# Crystals of four elements: selection by formation energy

The aim is to find, among 8 crystals of four elements, one with a formation energy of -2.4913 eV/atom to within 0.1000 eV/atom. Candidates are calculated one after another using PBEsol in the unnamed code.

For all candidates, the mean atomic mass is known already, as listed here.

| candidate | mean atomic mass (u) |
|---|---|
| KLaHf2O6 (Amm2) | 63 |
| AlInAsN (R3m) | 58 |
| TaNbV2C4 (C2/m) | 53 |
| Sc7Ga5Ge6O30 (P1) | 33 |
| La2MnCdO6 (R3) | 54 |
| Mn2CoIrGe2 (P-6m2) | 84 |
| BaSrZr2O6 (Fm-3m) | 50 |
| In2BiSbTe4 (C2/m) | 134 |

Guided by earlier results for crystals of four elements, in which a higher mean atomic mass mostly came with a higher formation energy, the search picks its candidates accordingly. The first candidate is In2BiSbTe4, with a calculated formation energy of -0.2019 eV/atom. A lower mean atomic mass is needed after this high result, and Mn2CoIrGe2, at 84 u, is calculated next, giving -0.1659 eV/atom. For Mn2CoIrGe2, the result departs from the target instead of approaching it, so the mean atomic mass alone does not decide the outcome. The search goes on. Because the last result is too high, Sc7Ga5Ge6O30 is chosen next for its lower mean atomic mass, 33 u. It yields -2.4528 eV/atom. That crystal meets the target of -2.4913 eV/atom, and the search stops here.